Target: a density of states near the Fermi level of 0.93 states/eV per atom for Ni2AuSn (P4/mmm), within 0.02 states/eV per atom, to be reached by adjusting the share of Ni replaced by Co. Runs use PBE in VASP 6.6.1. We can run at 0, 25, 50, 75 and 100 %, nothing in between.

Starting at 25 %: 0.65 states/eV per atom.

The value is below the target. A single run says nothing about direction, so 50 % is tried as well and gives 0.80 states/eV per atom.

A linear estimate from the last two runs points to about 72 %. The closest available setting, 75 %, gives 0.94 states/eV per atom.

The search ends with this run, as the result lies within the tolerance.